Here is how I found the biaxial strain in the (001) plane at which Na2HgO2 (I4/mmm) has a band gap of 1.49 eV, to within 0.01 eV. All runs were done with PBEsol in VASP. The settings open to us are -4.5, -3, -1.5 and 0 %, and no other values can be run.

The first run, at -3 %, gave 1.58 eV.

This was above the target, but with only one run I could not tell which direction to take, so I tried -4.5 % next and got 1.49 eV.

Since this lies within the tolerance, the search was complete after two runs.